Which crystal should we pick? The candidates are 11 crystals of space group I-4m2. The goal is a longitudinal speed of sound of 7.06 km/s, within 0.10 km/s. We compute the longitudinal speed of sound of each candidate separately, with MACE-MPA-0 in MACE 0.3.16. Each candidate's mean nearest-neighbour distance is known from earlier calculations. The table lists them.

| candidate | mean nearest-neighbour distance (Å) |
|---|---|
| GdV2BiO8 | 1.85 |
| LaFePtSi2 | 2.57 |
| In5Sb2As3 | 2.74 |
| Si2Ge3Sn | 2.46 |
| In2CuBiSe2 | 2.63 |
| TaAlO4 | 1.95 |
| LaScAs2O8 | 1.83 |
| SrNiWAs2 | 2.65 |
| TaSi2SbO8 | 1.75 |
| TaAl2Ir | 2.76 |
| CdHg4S5 | 2.59 |

For crystals of space group I-4m2, past results show a trend. When the mean nearest-neighbour distance is larger, the longitudinal speed of sound is mostly lower. We let this guide the search. We begin with In2CuBiSe2. Its calculated longitudinal speed of sound is 3.25 km/s. Since the value is too low, a crystal with a smaller mean nearest-neighbour distance is chosen next. This is TaSi2SbO8, with 1.75 Å, and it gives 7.00 km/s. This crystal is the one we were looking for.